Among 14 films that contain tin, a crystal is sought whose surface energy lies within 0.070 J/m² of 0.579 J/m². The surface energy is obtained candidate by candidate from PBE calculations in VASP.

Earlier calculations provide the mean nearest-neighbour distance for every candidate, as set out in the following table.

| candidate | crystal structure | film | mean nearest-neighbour distance (Å) |
|---|---|---|---|
| SnPbTeS(11-20) | R3m | 6.6 Å | 2.7424 |
| CdSnO3(001) | Pnma | 11.1 Å | 2.1211 |
| SiSnC2(110) | I-42d | 5.0 Å | 1.8570 |
| ZnPtSn2(11-20) | P-3m1 | 6.6 Å | 2.6739 |
| TiSnO4(110) | I4_1md | 7.1 Å | 1.9225 |
| CuAuSn(001) | I4/mmm | 12.8 Å | 2.7469 |
| Na2AgSn(10-10) | P6_3/mmc | 4.2 Å | 2.9303 |
| SnPb4Se5(11-20) | R-3m | 8.7 Å | 2.8611 |
| InAu2SnSb2(11-20) | R3m | 9.7 Å | 2.8142 |
| Sn2TeS3(110) | Imm2 | 5.4 Å | 2.5601 |
| AuSn2(100) | Pbca | 10.6 Å | 2.8233 |
| NiCuAgSn(100) | Pmn2_1 | 8.9 Å | 2.6421 |
| HfNiSn(110) | half-Heusler | 6.5 Å | 2.5919 |
| Ni2CuSn(100) | Ama2 | 8.6 Å | 2.5580 |

The choice among the candidates draws on earlier results for films that contain tin, in which those with a larger mean nearest-neighbour distance mostly have a lower surface energy. The first candidate is ZnPtSn2(11-20), whose surface energy comes out as 0.741 J/m². The result lies above the target. Accordingly, CuAuSn(001) was selected, whose mean nearest-neighbour distance of 2.7469 Å is larger. Its calculation yielded 0.608 J/m². This crystal is therefore the one sought, and the search is concluded after two runs.